The strain along [100] under uniaxial stress at which Sr2TiTaO6 (P4/mmm) reaches a target density

The question here is which strain along [100] under uniaxial stress sets the density of Sr2TiTaO6 (P4/mmm) to 6.314 g/cm³, within 0.010 g/cm³, and we answer it with PBE calculations in VASP 6.6.1. Calculations are possible at -3, -1.5, 0, +1.5 and +3 % and at no intermediate or further settings.

Our first run uses 0 % and returns 6.428 g/cm³. The value so far is too high. Since stretching a crystal usually lowers its density, the next run moves to +3 %, which gives 6.316 g/cm³. The result meets the target within the tolerance, and the search stops after two runs.